We searched 11 crystals of three elements for one with a minimum direct gap of 5.143 eV, within 0.200 eV. Each candidate was calculated in turn with GLLB-SC in GPAW 26.7.0. Structural relaxation had been done with r2SCAN before these calculations.

The table gives the mean atomic mass, known beforehand for all candidates.

| candidate | structure | mean atomic mass (u) |
|---|---|---|
| NaGaTe2 | I-42d | 87 |
| Ti3GeO8 | Pm | 29 |
| Ga4As3F3 | Cm | 56 |
| Ca2NF | P-3m1 | 28 |
| Cs2SnCl6 | Fm-3m | 66 |
| K2GeF6 | Fm-3m | 29 |
| Al5GaAs6 | Cm | 55 |
| Cd6TeSe5 | Cm | 100 |
| BaCd2P2 | P-3m1 | 85 |
| CaCN2 | R-3m | 20 |
| RbInTe2 | I4/mcm | 114 |

The choice of candidates followed a trend from earlier results for crystals of three elements. In these, the minimum direct gap mostly falls as the mean atomic mass rises.

The first candidate is NaGaTe2. Its minimum direct gap is 2.789 eV. The result falls short of the target. Cs2SnCl6, with its lower mean atomic mass of 66 u, gives 5.090 eV. This is the crystal that was sought.